Goal: find, among 8 crystals of space group Fddd, one with a maximum atomic spin moment of 6.6 μB (±0.2 μB). Each candidate is calculated in turn with PBE+U in VASP 6.6.1.

Each candidate's volume per atom, from earlier calculations:

```
candidate   volume per atom (Å³)
Cr2CdP2O10                  11.1
K3Mn2BiO6                   15.0
Gd2TlSi3                    22.3
InFeO2                      12.8
Mn2CO4                      10.1
Na3Mn2O4                    14.5
CaCr2P2O10                  11.2
SrCr2P2O10                  11.6
```

The choice uses a trend from earlier results for crystals of space group Fddd: where the volume per atom is larger, the maximum atomic spin moment is mostly larger too.

1. Na3Mn2O4 goes first and gives a maximum atomic spin moment of 4.2 μB.
2. Fell short. Next, Gd2TlSi3, whose volume per atom is larger at 22.3 Å³, gives 6.9 μB.
3. Above the target. A smaller volume per atom is tried with K3Mn2BiO6 (15.0 Å³), which gives 4.6 μB.

The search stops here with no candidate found. Both the data so far and the guiding rule point to a volume per atom between 15.0 Å³ and 22.3 Å³. No untried crystal has one in that range. The closest after three runs was the value for Gd2TlSi3, 6.9 μB.